The goal is a band gap of 3.735 eV, to within 0.100 eV, among 10 crystals of space group Immm that contain oxygen. Candidates are calculated one after another with LDA in SIESTA 5.4.2. The calculations use structures relaxed previously with PBEsol.

The mean atomic mass of each candidate is already known:

| candidate | mean atomic mass (u) |
|---|---|
| SiGeO4 | 27.5 |
| WGe3O8 | 44.1 |
| Sc3Zr2N3O4 | 35.3 |
| W3GeO8 | 62.7 |
| Sc3Hf2N3O4 | 49.8 |
| Sr3Fe2O5 | 45.5 |
| Si3GeO8 | 23.7 |
| Mg4ZnO5 | 24.3 |
| Zr2HfO6 | 50.8 |
| Cr2SnPbO8 | 46.5 |

Earlier results for crystals of space group Immm that contain oxygen show that those with a higher mean atomic mass mostly have a smaller band gap. This guides the choice of candidates.

The first candidate is Sc3Hf2N3O4, with a band gap of 0.232 eV. The result is below the target. We move to a lower mean atomic mass and take Mg4ZnO5 (24.3 u), which gives 3.344 eV. The value falls short of the target, so the next candidate has a lower mean atomic mass. Si3GeO8, at 23.7 u, gives 3.666 eV. This is the crystal that was looked for. Total: three runs.